## Mg5ZnO6 (C2/m): biaxial strain in the (001) plane required for a target minimum direct gap

Calculations with PBEsol+D3 in SIESTA 5.4.2 serve to find the biaxial strain in the (001) plane at which the minimum direct gap of Mg5ZnO6 (C2/m) equals 4.028 eV within 0.020 eV. No settings other than -3, -2, -1 and 0 % were accessible to the calculations.

At -2 %, the first run yields 4.117 eV. Since the value is too high and one run leaves the direction open, the next run is at -3 %, giving 4.211 eV. A linear estimate from the last two runs puts the target near -1.1 %. The closest setting available is -1 %, which gives 4.014 eV. The result meets the target of 4.028 eV within the tolerance, so the search stops here.

Each run described above appears in the table below, in the order carried out.

| strain (%) | minimum direct gap (eV) |
|---|---|
| -2 | 4.117 |
| -3 | 4.211 |
| -1 | 4.014 |